### The elastic constant C11 across crystals of space group P-6m2 that contain germanium: looking for a given value

This section searches 11 crystals of space group P-6m2 that contain germanium for one with an elastic constant C11 of 180.64 GPa. A deviation of 6.00 GPa is allowed. Each candidate is calculated separately with SevenNet-l3i5 in SevenNet 0.13.0. The table below lists the mean nearest-neighbour distance of each candidate. These values come from earlier calculations.

```
candidate    mean nearest-neighbour distance (Å)
Pd8SiGe3                                   2.577
TiPd4Ge                                    2.592
Sc2NiGeN4                                  1.988
MgCo4Ge                                    2.394
MgAu4Ge                                    2.733
ZrCo6Si3Ge3                                2.402
CoPd2RuGe2                                 2.517
Pd2IrRuGe2                                 2.569
MgAg4Ge                                    2.754
Sc2ZnGeN4                                  2.030
HfPd4Ge                                    2.648
```

The choice of candidate follows earlier results. For crystals of space group P-6m2 that contain germanium, the elastic constant C11 mostly falls as the mean nearest-neighbour distance rises.

First, MgCo4Ge is calculated. The result is 248.82 GPa.

The last result is above the target. So I looked for a larger mean nearest-neighbour distance. MgAu4Ge has a mean nearest-neighbour distance of 2.733 Å and gives 113.52 GPa.

A linear estimate from the last two results gives a mean nearest-neighbour distance of about 2.565 Å. The closest remaining candidate is Pd2IrRuGe2, at 2.569 Å. Its result is 245.18 GPa.

I drew a straight line through the last two results. It meets the target at a mean nearest-neighbour distance of roughly 2.649 Å. HfPd4Ge is nearest to this, with 2.648 Å, and gives 181.06 GPa.

The result lies within the tolerance. This crystal is the answer, found after four runs.